Calculations with WC in SIESTA were made to find at which biaxial strain in the (0001) plane the density of NaLiS2 (P6_3/mmc) would come to 2.028 g/cm³, with a tolerance of 0.009 g/cm³. No settings other than -3, -1.5, 0, +1.5 and +3 % could be used for the runs.

The value obtained in the first run, at -1.5 %, was 2.052 g/cm³. Because stretching a crystal usually lowers its density, and the value up to this point was too high, +1.5 % was taken as the next setting. It yielded 1.962 g/cm³. The last two runs, joined by a straight line, pointed to about -0.7 %. The next run was therefore made at 0 %, the nearest setting available, and gave 2.007 g/cm³. The search ended without success. Between the neighbouring settings -1.5 % and 0 % the result crossed the target of 2.028 g/cm³, but both values lay outside the tolerance. The nearer of the two was 0 %, at 2.007 g/cm³, and a straight line between them gave about -0.7 % for the target.